# A target maximum zone-centre phonon frequency without LO shift among crystals of space group R3m

Among 14 crystals of space group R3m, we search for one with a maximum zone-centre phonon frequency without LO shift of 247.4 cm⁻¹ within 20.0 cm⁻¹. Candidates are computed one by one using HSE06 in the unnamed plane-wave code. Earlier calculations give the mean nearest-neighbour distance of each candidate, as listed below.

\begin{tabular}{lr}
\hline
candidate & mean nearest-neighbour distance (Å) \\
\hline
BiSb & 2.99 \\
CdSnPb2Se4 & 2.98 \\
Ti7NbC4 & 2.09 \\
GeTe & 2.81 \\
BaNiCu2 & 2.59 \\
CdSnAsP & 2.53 \\
ScZnAsSe & 2.51 \\
BaNiIr2 & 2.60 \\
BaZn2Ni & 2.66 \\
ZnTlAsSe & 2.53 \\
SiC & 1.88 \\
TaMoCN & 2.12 \\
GaIn3Sb2P2 & 2.58 \\
Ti7TaC4 & 2.09 \\
\hline
\end{tabular}

Among crystals of space group R3m, a larger mean nearest-neighbour distance has mostly gone with a lower maximum zone-centre phonon frequency without LO shift in earlier results. The choice of candidates follows this trend. The calculation for CdSnAsP comes first and returns 336.3 cm⁻¹. Since the value is too high, BaZn2Ni is tried next, having a larger mean nearest-neighbour distance of 2.66 Å. It yields 204.3 cm⁻¹. The linear estimate for mean nearest-neighbour distance is about 2.62 Å. Of the remaining candidates, BaNiIr2 (2.60 Å) is nearest and returns 235.5 cm⁻¹. BaNiIr2 meets the target with 235.5 cm⁻¹, after three runs.